Which share of Mg replaced by Nb gives MgO (rock salt) the lattice parameter a we want

So for MgO (rock salt), we're looking for the share of Mg replaced by Nb where the lattice parameter a comes out at 4.276 Å, within 0.003 Å. The runs are PBEsol, done in the unnamed code. We can't pick any setting we like. We can run at 0, 3.7, 6.25 and 12.5 %, and only there.

At 0 %, the result is 4.214 Å. That's our starting point. Too low at the extreme setting. So we can drop that end and look only the other way. 6.25 % is next. The result is 4.245 Å. The straight line through the last two results reaches the target near 12.5 %. So next is 12.5 %, the closest we have. That gives 4.277 Å. That is close enough to 4.276 Å. The search is done after three runs.

This table collects the runs we just went through, in order.

| share replaced (%) | a (Å) |
|---|---|
| 0 | 4.214 |
| 6.25 | 4.245 |
| 12.5 | 4.277 |